Which strain along [1-100] under uniaxial stress brings the density of Te (P3_121) to 6.260 g/cm³, within 0.005 g/cm³? Calculations with PBE+D3, done in SIESTA 5.4.2, settle this. Calculations can be done at 0, +1, +2 and +3 % and at no other setting.

First run at 0 %. Result: 6.286 g/cm³. Result so far: too high. From physics, stretching a crystal usually lowers its density. The search therefore continues with +1 %, which gives 6.262 g/cm³. This lies within the tolerance. The search is complete after two runs.